Searching crystals of three elements for a given band gap

The question is which of 12 crystals of three elements has a band gap of 3.5 eV, within 0.1 eV. To answer it, the band gap is calculated with HSE06+D3(BJ) in VASP 6.6.1, one candidate after the other. The structures used here come from an earlier relaxation with PBEsol.

Each candidate is listed here with its mean atomic mass, which needs no new calculation.

| candidate | structure | mean atomic mass (u) |
|---|---|---|
| ZnHgSe2 | P3m1 | 105.98 |
| Sr2HN | R-3m | 47.56 |
| GaInO3 | R-3 | 46.51 |
| LiMgSb | P4/nmm | 51.00 |
| Zn3HgSe4 | Pm | 89.08 |
| SrCaO2 | P-6m2 | 39.92 |
| Cd3HgSe4 | Pm | 106.71 |
| LiMgBi | P4/nmm | 80.08 |
| CdHg2Te3 | Imm2 | 149.40 |
| LiAgTe | P4/nmm | 80.80 |
| SiPbC2 | P-4m2 | 64.83 |
| HgCdTe2 | P3m1 | 142.05 |

Earlier results indicate that, for crystals of three elements, the band gap is mostly smaller where the mean atomic mass is higher. The choice of candidates follows this pattern.

Calculating HgCdTe2 first gives a band gap of 0.6 eV.

To bring the value up, the search moves to a lower mean atomic mass. With 64.83 u, SiPbC2 is chosen, and it gives 1.9 eV.

Too low. A lower mean atomic mass should help, so SrCaO2 (39.92 u) comes next and yields 4.7 eV.

A linear estimate based on the last two results points to a mean atomic mass of about 50.60 u, and LiMgSb, the nearest remaining candidate at 51.00 u, yields 0.0 eV.

A linear estimate from the last two results places the target near a mean atomic mass of 42.75 u. The closest remaining candidate is GaInO3 (46.51 u), which yields 3.5 eV.

This crystal meets the target within the tolerance, which ends the search after five runs.